We seek the pressure at which Si3Ge (P-4m2) has a lattice parameter a of 3.89 Å. A deviation of 0.01 Å is accepted. The lattice parameter a is calculated with PBEsol, using GPAW 26.7.0. The choice of setting is limited. A run can be made at 0, 1.5, 3 and 6 GPa only.

The first run, at 3 GPa, gives 3.85 Å. So far the result is too low. It is known that pressure usually shortens the lattice parameters. The search therefore moves to 0 GPa. The value there is 3.89 Å. The result is close enough to 3.89 Å. The search is complete after two runs.